**Choosing the pressure for a target mean nearest-neighbour distance in ScAl2BiO6 (I-42m)**

Our goal here: a mean nearest-neighbour distance of 1.9386 Å for ScAl2BiO6 (I-42m), within 0.0010 Å, by choosing the right pressure. All runs are done with LDA in VASP. Runs can only be done at the following settings: 0, 2.5, 5, 7.5 and 10 GPa.

Starting at 0 GPa, we obtain 1.9512 Å. We know that pressure usually brings the atoms closer together. With the current value too high, that points towards 2.5 GPa, and the run there gives 1.9449 Å.

A linear estimate from the last two runs points to about 5.0 GPa. We take 5 GPa, the closest available setting, and get 1.9389 Å. With 1.9389 Å at 5 GPa, we are within tolerance, so the search ends here after three runs.